### Biaxial strain in the (0001) plane as a control parameter for the volume per atom of Fe2Co7Ni (P3m1)

The aim here is to find the biaxial strain in the (0001) plane at which the volume per atom of Fe2Co7Ni (P3m1) equals 11.33 Å³ to within 0.05 Å³. The calculations use PBE as implemented in VASP. Calculations are available only at 0, +1.5, +3 and +4.5 %.

Beginning at 0 %, the calculation returns 11.02 Å³.
It is known that stretching a crystal usually gives it more volume. Given a result that is too low, the search continued with +1.5 %, which gave 11.24 Å³.
Since the last step did not go far enough, the setting is advanced to +4.5 %, which yields 11.67 Å³.
Since the results at +1.5 % and +4.5 % bracket the target, +3 % is chosen next. The value there is 11.47 Å³.
The neighbouring settings +1.5 % and +3 % give results on either side of 11.33 Å³, both outside the tolerance. No setting in the search satisfies it. The best available is +1.5 %, with 11.24 Å³, while a linear estimate puts the target at about +2.1 %.